## Adjusting the pressure to set the longitudinal speed of sound of PbS (rock salt)

At which pressure does the longitudinal speed of sound of PbS (rock salt) reach 3.41 km/s, within 0.01 km/s? We answer this with a series of PET-OMAD-S calculations in UPET. Only the settings 0, 1, 2 and 3 GPa were available for the calculations, and any answer must be drawn from them.

At 0 GPa, the initial run gives 3.35 km/s. With the first run at a limit of the range and its value too low, the search could move in one direction only. It turned next to 2 GPa, and the result was 3.48 km/s. A linear estimate from the last two runs points to about 0.9 GPa, so we run at 1 GPa, the closest available setting, and obtain 3.40 km/s. The result falls within the tolerance, which ends the search after three runs.